Using VASP with PBE, a series of runs is made to locate the biaxial strain in the (001) plane at which the density of states near the Fermi level of ZrCo2Si2 (I4/mmm) matches 0.53 states/eV per atom to within 0.01 states/eV per atom. Only the settings -2, -1, 0, +1 and +2 % are available for these runs.

The search begins at -2 %, where the value is 0.47 states/eV per atom. Next is 0 %, which gives 0.53 states/eV per atom. It was chosen because the first run, at an extreme of the range, gave a value below the target, so only one side of the range was left to search. That lies within tolerance of the target of 0.53 states/eV per atom, and the search stops after two runs.